Calculations with PBEsol in GPAW serve to determine the pressure at which TiIr3O8 (C2/m) reaches a lattice parameter a of 8.99 Å, within 0.01 Å. Calculations can be carried out only at the following settings: 0, 2.5, 5 and 10 GPa.

Starting at 0 GPa, the result is 9.02 Å. Physically, pressure usually shortens the lattice parameters. The value so far being too high, the next run uses 2.5 GPa and produces 8.99 Å. Here the result falls within the tolerance, which concludes the search.